Adjusting pressure to reach a target mean nearest-neighbour distance in In2Ag4SnSb (Pmm2)

Calculations with PBE in VASP 6.6.1 are used to find at which pressure the mean nearest-neighbour distance of In2Ag4SnSb (Pmm2) equals 2.8958 Å, within 0.0010 Å. Calculations are available only at 0, 1.5, 3, 4.5 and 6 GPa.

At 1.5 GPa, the first calculation gives 2.9126 Å. The value found up to this point is too high. Pressure usually brings the atoms closer together, so the search moves to 3 GPa, where the result is 2.9076 Å.

The last two runs, joined by a straight line, point to about 6.5 GPa. The nearest setting on offer is 6 GPa. It gives 2.8962 Å. The run at 6 GPa gives 2.8962 Å, which meets the target of 2.8958 Å. This ends the search after three runs.